Goal: find the pressure at which ZrSi2O6 (C222) has a density of 2.681 g/cm³ within 0.008 g/cm³, using PBEsol calculations in GPAW. Sampling is restricted to 0, 1.5, 3, 4.5 and 6 GPa, with nothing in between.

The search begins at 6 GPa, with a result of 2.765 g/cm³. The value so far is too high. Since pressure raises the density, the next run moves to 4.5 GPa, which gives 2.723 g/cm³. Drawing a straight line through the last two points puts the target near 3.0 GPa, so 3 GPa comes next and gives 2.682 g/cm³. This falls within the tolerance, so the search for 2.681 g/cm³ ends with three runs.